Finding the strain along [100] under uniaxial stress that gives Mg2SiGeN4 (Pc) a chosen band gap

Below, the strain along [100] under uniaxial stress is varied for Mg2SiGeN4 (Pc) until its band gap lies within 0.006 eV of 4.132 eV. The calculations were done in VASP 6.6.1 with rSCAN. Before these calculations, all structures had been relaxed with LDA. Results can be looked up for the settings -2, -1, 0, +1 and +2 %, but not for any intermediate setting.

Starting at 0 %, we obtain 4.163 eV. This value is too high. With only one run we cannot tell in which direction to move, so we try +2 % next and get 4.086 eV.

The last two runs, joined by a straight line, point to about +0.8 %. The nearest available setting is +1 %. It gives 4.130 eV. The result lies within the tolerance, and no further runs are needed.